### Search among crystals of space group Pnma that contain antimony for a given maximum atomic spin moment

Target maximum atomic spin moment: 3.71 μB, within 0.10 μB. Candidates: 14 crystals of space group Pnma that contain antimony. Calculated one by one, PBE, VASP.

Each candidate already has a calculated volume per atom. The values are below.

```
candidate	volume per atom (Å³)
NaMnSb4	28.1
KCrSb4	30.2
BaMnSb	28.6
YMnSb	22.1
HfNiSb	17.7
Mn2SbP4	15.0
KVSb4	30.3
BaCoSb	30.7
Mg2Fe2SnSb	19.0
YNi5Sb	14.3
Mg2FeCuSb2	19.6
TaMnSb	17.2
ZrNiSb	18.0
SrMnZnSb2	26.9
```

We pick using a trend seen before in crystals of space group Pnma that contain antimony. Those with a larger volume per atom mostly have a larger maximum atomic spin moment. The trend is not assumed beyond crystals of space group Pnma that contain antimony.

Mg2Fe2SnSb first. Result: 2.36 μB.

Under target, so larger volume per atom next. Candidate SrMnZnSb2, volume per atom 26.9 Å³. Result: 3.69 μB.

This is the one. We stop here.